The question addressed is at which share of S replaced by Te the mean nearest-neighbour distance of HfSn2SeS5 (single layer) reaches 2.59 Å, within 0.01 Å. This is answered by CHGNet 0.3.0 calculations in the chgnet package. The choice of setting is confined to 0, 40, 60, 80 and 100 %, as runs cannot be performed anywhere else.

A first run was made at 100 %, giving 2.86 Å. The first run used an extreme setting and gave too high a value. The search can therefore proceed in one direction only, and 60 % is selected next. The result is 2.69 Å. A straight line through the last two runs reaches the target at about 36 %. The nearest available setting, 40 %, was run next and gave 2.66 Å. The next run was made further along, at 0 %, because the last step had not gone far enough. It gave 2.59 Å. This agrees with the target of 2.59 Å within the tolerance. The search is therefore completed, after four runs.